At which isotropic strain does the shortest interatomic distance of BN (wurtzite) reach 1.559 Å, within 0.002 Å? We answer this with PBEsol calculations in the unnamed plane-wave code. Only 0, +0.6, +1.2, +1.8, +2.4 and +3 % can be chosen as settings for a run.

The starting run at +2.4 % comes out at 1.596 Å.

So far the result is too high. We know that stretching the lattice lengthens the bonds, and this tells us which side to move to. The next setting is +1.2 %, and it gives 1.577 Å.

Drawing a straight line through the last two points, we expect the target at about +0.06 %. At 0 %, the nearest setting we can use, the result is 1.559 Å.

This matches the target of 1.559 Å within the tolerance, so the search stops after three runs.